Among 8 sheets that contain selenium, one with a minimum direct gap of 1.050 eV within 0.030 eV is sought. Candidates are calculated one after another using PBE+rVV10L in VASP 6.6.1.

From earlier calculations, the candidates have the following values of mean nearest-neighbour distance.

```
candidate          form  mean nearest-neighbour distance (Å)
TiSe2      single layer                                 2.58
InSbTe2Se  single layer                                 2.95
SnSeS      single layer                                 2.65
WSe2       single layer                                 2.54
MoSe2      single layer                                 2.54
BiSbTe2Se  single layer                                 3.03
Sn2SeS         2 layers                                 2.69
ZrSe2          2 layers                                 2.70
```

Earlier calculations on sheets that contain selenium indicate that mean nearest-neighbour distance and minimum direct gap mostly move in opposite directions: a larger mean nearest-neighbour distance usually accompanies a smaller minimum direct gap. The candidates are chosen accordingly. The first candidate is MoSe2, with a minimum direct gap of 1.504 eV. This is too high, so a crystal with a larger mean nearest-neighbour distance is taken next: ZrSe2, whose mean nearest-neighbour distance is 2.70 Å. It gives 1.068 eV. The result matches the target of 1.050 eV within the tolerance, so this is the crystal that was looked for.